**Determination of the strain along [111] under uniaxial stress required for a given uniaxial stress of Mg2Si (antifluorite)**

The target is a uniaxial stress of 1.555 GPa for Mg2Si (antifluorite), with a tolerance of 0.200 GPa. The strain along [111] under uniaxial stress is varied between runs, each calculated with PBE in SIESTA. At settings other than -1.6, -0.8, +0.8 and +1.6 %, no runs could be done.

A first run is made at +0.8 %. It gives 0.815 GPa. The current result is too low, and more stretching needs more tensile stress. This fixes the side on which the next setting is chosen. At +1.6 % the calculation gives 1.597 GPa. This lies within the tolerance, and the search ends after two runs. By interpolation between the runs, the setting that gives exactly 1.555 GPa is about +1.557 %.